Determination of the pressure at which CdPbTeSe (R3m) attains a specified change in volume per atom

The task is to find the pressure at which CdPbTeSe (R3m) has a change in volume per atom of -4.59 %, to within 0.50 %. The answer is sought through MACE-MPA-0 calculations in MACE. Runs can be performed only at 1.5, 3, 4.5 and 6 GPa.

Starting at 1.5 GPa, one obtains -3.30 %.

At the extreme setting used first, the value was too high. This leaves only the settings on one side to be tried. The run at 3 GPa gives -5.94 %. Settings 1.5 GPa and 3 GPa, which are neighbours, give results either side of -4.59 %, and neither lies within the tolerance, so no setting is found. The closest result is that of 1.5 GPa, namely -3.30 %. A straight-line estimate puts the target at about 2.2 GPa.